**A search of crystals that contain carbon for a specified Young's modulus**

From 16 crystals that contain carbon, a crystal is to be identified whose Young's modulus is 191.08 GPa, within 10.00 GPa. The Young's modulus is obtained one candidate at a time from SevenNet-l3i5 calculations in SevenNet 0.13.0.

The formation energy of each candidate is known from earlier calculations and is listed below.

| candidate | formation energy (eV/atom) |
|---|---|
| TiTa3NbC5 (R3m) | -0.68 |
| GeSnPbC (P3m1) | 0.71 |
| GePb2C (R3m) | 0.98 |
| Zr2TiVC4 (Pmmm) | -0.59 |
| TiNbC (P3m1) | -0.60 |
| Zr4TaV3C4N4 (P3m1) | -0.64 |
| Zr6B5C (C2/m) | -0.47 |
| SiSnC2 (R3m) | 0.41 |
| TaNbVC3 (P3m1) | -0.52 |
| Nb5Al2C3 (R-3m) | -0.56 |
| Eu2Sc2As2C (P-6m2) | -0.66 |
| GePb2C (Cm) | 0.94 |
| TaWC (R3m) | -0.24 |
| Nb2GeC (P3m1) | 0.02 |
| Hf3Nb3Al2C4 (P3m1) | -0.71 |
| Hf2VC3 (P-3m1) | -0.77 |

The choice is guided by earlier results for crystals that contain carbon: where the formation energy is higher, the Young's modulus mostly takes a smaller value.

The first crystal calculated is GePb2C (Cm), with a result of 37.72 GPa. As the value falls short of the target, the next candidate should have a lower formation energy. This is SiSnC2, at 0.41 eV/atom, which gives 231.08 GPa. The last two results, joined by a straight line, point to a formation energy of about 0.52 eV/atom. The nearest candidate left is GeSnPbC (0.71 eV/atom), which gives 38.76 GPa. The search therefore ends without a match. On the evidence of the results so far and the rule that guided the search, the wanted crystal should have a formation energy between 0.41 eV/atom and 0.71 eV/atom, yet none of the untried candidates falls within that interval. The closest value obtained was that of SiSnC2, at 231.08 GPa.